### Finding the biaxial strain in the (110) plane at which SrTiO3 (cubic perovskite) reaches the wanted minimum direct gap

For SrTiO3 (cubic perovskite), I look for the biaxial strain in the (110) plane at which the minimum direct gap comes to 2.009 eV, within 0.010 eV, using PBEsol in FLEUR. Before these calculations, PBE serves to relax the crystal structures. The available runs cover -3.6, -2.4, -1.2 and 0 %, with nothing in between.

Starting at 0 %, I get a value of 2.141 eV. The first run was made at an extreme of the available settings, and the value obtained was too high. Only the settings on one side therefore remain, and -1.2 % is taken next. It gives 2.084 eV. A straight line through the last two runs reaches the target at about -2.8 %. The nearest setting available is -2.4 %, and it gives 2.013 eV. That is within the tolerance, and the search stops here.